Finding a chosen effective electron mass among crystals that contain scandium

Here we look for a crystal among 14 crystals that contain scandium with an effective electron mass of 0.662 mₑ, within 0.070 mₑ, calculating the effective electron mass with TPSS in VASP 6.6.1 candidate by candidate. All calculations start from structures that had already been relaxed with PBEsol. The table below lists the minimum direct gap of each candidate, taken from earlier calculations.

```
candidate  structure  minimum direct gap (eV)
Sc2GaN3       I4/mmm                     0.51
YSc2AlO6       P-6m2                     3.78
Sc2AlBiO6      P-6m2                     2.16
Sc2AlInO6      P-6m2                     2.90
ScAl3O6           R3                     5.43
Sc2TaNbO8         P2                     3.80
Y2ScAlO6         R-3                     4.60
ScInO3           R3c                     2.99
ScAl2InO6         R3                     3.70
Sc2CdO4       spinel                     2.99
ScTaO4            Pc                     3.19
Y2ScGaN4        R-3m                     1.42
Sc2InN3       I4/mmm                     0.57
Lu2ScAlO6       I4/m                     3.65
```

Among crystals that contain scandium, a larger minimum direct gap has mostly gone with a larger effective electron mass in earlier results. That is a useful guide for picking the next candidate.

Starting with Sc2TaNbO8, the calculation gives 1.971 mₑ. Since the result is above the target, a crystal with a smaller minimum direct gap comes next. Sc2InN3, at 0.57 eV, gives 0.290 mₑ. A linear estimate from the last two results points to a minimum direct gap of about 1.28 eV. Y2ScGaN4, at 1.42 eV, is the nearest of those left, and its result is 0.301 mₑ. That is below the target. Next comes Sc2AlInO6, with a larger minimum direct gap of 2.90 eV, and it gives 0.546 mₑ. The last two results, joined by a straight line, suggest a minimum direct gap of about 3.60 eV. Next is therefore Lu2ScAlO6, at 3.65 eV, the nearest remaining candidate, giving 0.500 mₑ. This does not follow the rule of thumb: Lu2ScAlO6 moves away from the target. Other factors besides the minimum direct gap play a part, so more candidates are tried. Since the result is below the target, a crystal with a larger minimum direct gap comes next. YSc2AlO6, at 3.78 eV, gives 0.633 mₑ. This crystal is within the tolerance, and the search is complete.